Target minimum direct gap: 3.11 eV, within 0.10 eV. Candidates: 11 crystals of space group Pbam. Calculated one by one, r2SCAN, the unnamed code.

Volume per atom of the candidates, from earlier calculations:

```
candidate  volume per atom (Å³)
Al4Bi2O9                  11.94
Ca2PtO4                   12.54
Pb3O4                     17.04
Cd2SiO4                   10.77
Cd2SnO4                   12.68
HfCd2O4                   12.93
Nb2Se5                    30.27
Ta2O5                     17.29
Nb2Pd3S8                  20.85
Mg2SnO4                   11.09
Nb2S5                     26.97
```

For crystals of space group Pbam, a larger volume per atom mostly goes with a smaller minimum direct gap. That is from earlier results. We use it to pick the next candidate.

Run 1 is Ta2O5. Its minimum direct gap comes out at 3.56 eV. Over target, so larger volume per atom next. Candidate Nb2S5, volume per atom 26.97 Å³. Result: 0.64 eV. This is below the target, so a crystal with a smaller volume per atom is next: Nb2Pd3S8, with 20.85 Å³. It gives 0.98 eV. Result: none. Wanted a crystal with a volume per atom between 17.29 Å³ and 20.85 Å³. This follows from the results so far and the rule that guided the search. No remaining candidate has a value there. Ta2O5 was nearest, at 3.56 eV.